For SrO (rock salt), the share of O replaced by Se is sought at which the volume per atom equals 19.361 Å³ within a tolerance of 0.800 Å³. The calculations are done with PBEsol in Quantum ESPRESSO. Calculations can be carried out only at the following settings: 0, 25, 50, 75 and 100 %.

A first run is made at 100 %. It gives 29.725 Å³. The first run, at the extreme setting, gave a value that was too high, which leaves only one direction open. The run at 50 % comes next and yields 24.204 Å³. The straight line through the two most recent results meets the target at roughly 6 %. At 0 %, the nearest setting available, the result is 16.808 Å³. A straight line through the last two runs reaches the target at about 17 %. The nearest available setting is 25 %, which gives 20.778 Å³. The target of 19.361 Å³ lies between the results for 0 % and 25 %, which are neighbouring settings, but neither result is within the tolerance. The closer of the two is 25 %, with 20.778 Å³. A straight line between the two results reaches the target at about 16 %.

For reference, all runs are collected in the following table in the sequence in which they were made.

```
share replaced (%)  volume per atom (Å³)
100                               29.725
50                                24.204
0                                 16.808
25                                20.778
```